Which of 12 films that contain mercury has an ionisation energy of 5.306 eV, within 0.040 eV? To answer this, candidates are calculated one after another with PBEsol in VASP.

Earlier calculations provide the mean nearest-neighbour distance of each candidate, as listed below.

```
candidate,crystal structure,film,mean nearest-neighbour distance (Å)
MgHg4S5(100),I-4m2,4.1 Å,2.44
Mg3HgSe2S2(11-20),P3m1,4.1 Å,2.49
MgHgTeSe(11-20),R3m,11.1 Å,2.65
Zn3HgS4(11-20),P3m1,9.6 Å,2.31
MgZn3Hg2O6(100),C2,5.1 Å,1.91
Hg5TeSe2S2(100),Imm2,6.5 Å,2.58
MgZnHgS3(11-20),P3m1,7.9 Å,2.36
Mg4HgTe5(100),I-4,5.1 Å,2.71
CdHgTeS(11-20),P3m1,8.7 Å,2.56
Mg2ZnHg2Te5(010),Cm,4.5 Å,2.67
Mg2Cd2HgS5(11-20),R3m,6.1 Å,2.43
K4HgP2(11-20),R-3m,8.4 Å,2.82
```

Among films that contain mercury, a larger mean nearest-neighbour distance has mostly come with a lower ionisation energy in earlier results. The search used this to decide which candidate to try.

Starting with Zn3HgS4(11-20), the calculated ionisation energy is 5.802 eV. Since the value is too high, the next candidate is MgHg4S5(100), with a larger mean nearest-neighbour distance of 2.44 Å. Its result is 5.637 eV. A straight line through the last two results puts the target at a mean nearest-neighbour distance of about 2.70 Å. Of the remaining candidates, Mg4HgTe5(100) comes nearest (2.71 Å), and it gives 5.603 eV. This is too high, so a crystal with a larger mean nearest-neighbour distance is next: K4HgP2(11-20), whose mean nearest-neighbour distance is 2.82 Å. It gives 2.808 eV. From the results so far and the rule that guided the search, the wanted crystal should have a mean nearest-neighbour distance between 2.71 Å and 2.82 Å. None of the untried candidates lies in this range. The closest result was that of Mg4HgTe5(100), with 5.603 eV.